Which pressure brings the volume per atom of HgTe (P6_3/mmc) to 34.4 Å³, within 0.1 Å³? Calculations with optB86b-vdW, done in VASP 6.6.1, settle this. Runs are possible only at 0, 0.5, 1 and 2 GPa.

Start at 0 GPa. The run gives 35.0 Å³. The value is too high. We know that pressure lowers the volume per atom. So we move to 0.5 GPa. The result is 34.4 Å³. This is close enough. The search stops.